Which strain along [0001] under uniaxial stress gives Li2Si (R-3m) a volume per atom of 16.50 Å³, within 0.02 Å³? Runs with PBEsol in GPAW 26.7.0 are used to find it. Runs are available only at -3, -2, -1 and 0 %.

At 0 %, the first run gives 16.63 Å³. The last result was too high. The next setting was chosen on the side indicated by a known effect. That effect is that stretching a crystal usually gives it more volume. With -1 %, the value is 16.49 Å³. This meets the target. At -1 %, the value is 16.49 Å³. Between the runs, interpolation gives about -0.93 % for exactly 16.50 Å³.